At which strain along [111] under uniaxial stress does LiTi4CuS8 (F-43m) attain a mean nearest-neighbour distance of 2.2875 Å, to within 0.0006 Å? This was determined from PET-OMAD-S calculations performed with UPET. Calculations are available only at the following settings: -2, -1, 0, +1 and +2 %.

The first run, at 0 %, gives 2.2946 Å. Because stretching a crystal usually moves its atoms apart, a value that is too high indicates on which side the target lies. The next run was therefore made at -2 % and yielded 2.2877 Å. With the target of 2.2875 Å reproduced within the tolerance, the search is complete.